Calculations with rigid-ion Morse in LAMMPS are used to find the biaxial strain in the (001) plane at which the volume per atom of Si3GeO8 (P2/m) comes to 8.497 Å³, within 0.020 Å³. Runs are possible at -1, 0, +1 and +2 % and at no other settings.

A first run was made at 0 %, giving 8.606 Å³.

The value obtained so far is too high. Since stretching a crystal usually gives it more volume, the next run is made with −1 %, which gives 8.505 Å³. With 8.505 Å³ at −1 %, the target is reached within the tolerance after two runs.